Screening crystals of space group P3m1 for a chosen band gap

Which of 11 crystals of space group P3m1 has a band gap of 0.52 eV, within 0.05 eV? The search answers this by calculating one candidate at a time with PBEsol+D3(BJ) in GPAW. The crystal structures had been relaxed with r2SCAN before these calculations. The table below lists the known mean atomic mass of each candidate.

| candidate | mean atomic mass (u) |
|---|---|
| Cd6Te2Se3S | 99.89 |
| AlIn2Bi3 | 147.26 |
| Zn2CdSnO4 | 53.23 |
| Hg6Te2Se3S | 143.98 |
| Cd5PbSe3S3 | 91.86 |
| Zn6Te2Se3S | 76.37 |
| MgZn2CdO4 | 41.43 |
| Zn2TeSe | 84.33 |
| Si4GeSn3 | 67.64 |
| Mg6Te2Se3S | 55.83 |
| Al2GaAs2P | 50.75 |

The choice of candidates is guided by earlier results. For crystals of space group P3m1, those with a higher mean atomic mass mostly have a smaller band gap. The search starts with Zn6Te2Se3S. The result is 0.34 eV. This result is too low. A crystal with a lower mean atomic mass is therefore next. This is Si4GeSn3, with a mean atomic mass of 67.64 u. It gives 0.00 eV. The value for Si4GeSn3 moved away from the target. This shows that the mean atomic mass is only part of the picture. The search proceeds. Since the value is too low, the next candidate is MgZn2CdO4, with a lower mean atomic mass of 41.43 u. Its result is 0.54 eV. The result matches the target of 0.52 eV within the tolerance. The search ends with this crystal.